Calculations with PET-OMAD-S in UPET are carried out at several settings of biaxial strain in the (0001) plane in order to determine where the strain normal to the plane of Sb (R-3m) reaches 2.37 %, within 0.20 %. The set of admissible settings is restricted to -2, -1, +1 and +2 %.

An initial calculation at +2 % yields -1.79 %. With the value too low, the relation that a crystal that is stretched in a plane usually gets thinner across it determines the side on which to continue. The run at -1 % returns 1.02 %. From the last two points, a linear estimate puts the target at roughly -2.4 %. Using -2 %, the nearest available setting, the calculation gives 2.25 %. This is sufficiently close to 2.37 %, and the search concludes at this point.